A crystal with a target shear modulus among crystals of space group Pm that contain phosphorus

Among 16 crystals of space group Pm that contain phosphorus, the aim is one with a shear modulus of 67.62 GPa, within 2.00 GPa. Candidates are calculated one after another with SevenNet-l3i5 in SevenNet. Below is the formation energy of each candidate, taken from earlier calculations.

```
candidate      formation energy (eV/atom)
Ga4In2Sb3As2P                     −0.2056
Ga4In2Sb4AsP                      −0.1812
In2AsP                            −0.2306
In8As3P5                          −0.2298
Mn3FeCo4P4                        −0.6394
Rb2Cd8As5P                        −0.2460
Ga4In2Sb5P                        −0.1557
In6SbAs3P2                        −0.2104
Al2Ga2PN3                         −0.6325
Al3In5Sb5P3                       −0.1949
Al3GaPN3                          −0.8271
MgZnPI                            −0.5624
Al4PN3                            −1.0203
TaWMo2As2P2                       −0.4842
AlGa3PN3                          −0.4265
FeRuSiP                           −0.5882
```

The choice of candidates rests on earlier results for crystals of space group Pm that contain phosphorus: those with a higher formation energy mostly have a lower shear modulus. The first candidate is Ga4In2Sb5P, with a shear modulus of 18.41 GPa. Below the target. Mn3FeCo4P4 has a lower formation energy, −0.6394 eV/atom, and gives 64.13 GPa. Since the value is too low, the next choice is Al3GaPN3, whose formation energy is lower at −0.8271 eV/atom. The result is 64.85 GPa. That is too low, so the next candidate has a lower formation energy: Al4PN3, at −1.0203 eV/atom. It gives 68.03 GPa. This is the crystal in question. The search is finished after four runs.